Exercise: at which thickness of a hydrogen-capped film with (110) faces does the electron affinity of GeSn (zinc blende) reach 3.3 eV, within 0.1 eV? Calculations with PBEsol in VASP 6.6.1 answer this. Runs are possible only at 4.3, 6.5, 8.6 and 10.8 Å.

Start at 8.6 Å: the result is 3.8 eV. This is too high, and one run cannot show which way to go, so a second run is made at 10.8 Å. It gives 3.9 eV. That went the wrong way, so the next setting is 6.5 Å, across from the earlier runs. It yields 3.7 eV. Not far enough yet. The next run, further along at 4.3 Å, gives 3.4 eV. This matches 3.3 eV within the tolerance, which ends the search.

For reference, all runs of this exercise are tabulated below in the order performed.

| thickness (Å) | electron affinity (eV) |
|---|---|
| 8.6 | 3.8 |
| 10.8 | 3.9 |
| 6.5 | 3.7 |
| 4.3 | 3.4 |